For AlIn3Sb3N (R3m), find the biaxial strain in the (0001) plane that gives a mean nearest-neighbour distance of 2.334 Å, within 0.001 Å. Method PBEsol, program unnamed. Runs are possible only at -1.2, 0, +1.2 and +2.4 %.

First run at +2.4 %: 2.341 Å.

Stretching a crystal usually moves its atoms apart. With the value too high, this points to 0 %, which gives 2.326 Å.

The last two points, joined by a straight line, give about +1.3 %. Closest available is +1.2 %, giving 2.334 Å.

The target of 2.334 Å is met within tolerance, so the search stops here.